You vary the share of Li replaced by Ag for LiF (rock salt) until its band gap comes to 0.9 eV within 0.2 eV. The calculations run in CP2K 2026.2 with optB88-vdW. For this task, you pick your runs from 0, 25, 50 and 100 % and from nothing else.

Run one uses 50 % and returns 0.4 eV. This lies too low. To learn which way the value moves, a second run at 100 % follows, giving 0.0 eV. That step made things worse, so you turn back and try 25 %, which yields 0.9 eV. This lies within the tolerance, so the search stops.